Minimum direct gap across crystals that contain sulfur: searching for a target value

The question is which of 13 crystals that contain sulfur has a minimum direct gap of 2.07 eV, within 0.05 eV. The minimum direct gap is calculated with GLLB-SC in GPAW, one candidate at a time. Before these calculations, the structures had been relaxed with a different method, PBEsol.

For each candidate the mean atomic mass is already available:

```
candidate      structure  mean atomic mass (u)
CdHgS2            P6_3mc                  94.3
Ge2Bi2Te3SeS          Cm                 117.5
Cd5HgTe5S             Cm                 119.4
Cd3HgSeS3           P3m1                  89.1
CdHgS2             P-4m2                  94.3
ZnHgS2              P3m1                  82.5
HgPb4SeS4             Cm                 123.7
Ba2CaWS6            I4/m                  69.1
Zn3Te2S             P3m1                  80.6
SnS2              P6_222                  60.9
AgHS              Pmc2_1                  47.0
SnS                 Pnma                  75.4
BaSnC2S2N2Cl2         Pm                  44.3
```

Looking at earlier results for crystals that contain sulfur, the ones with a higher mean atomic mass mostly show a smaller minimum direct gap, so the mean atomic mass serves as a guide in the choice. First up is Ge2Bi2Te3SeS, with a minimum direct gap of 0.61 eV. The result is below the target, so I moved to a crystal with a lower mean atomic mass, namely Zn3Te2S (80.6 u). That gives 1.01 eV. Too low. A lower mean atomic mass should help, so AgHS is next, with a mean atomic mass of 47.0 u, and it gives 2.30 eV. Drawing a straight line through the last two points, the target sits near a mean atomic mass of 53.0 u. The closest remaining crystal is SnS2, at 60.9 u, which gives 2.09 eV. So this crystal is the one, found after four runs.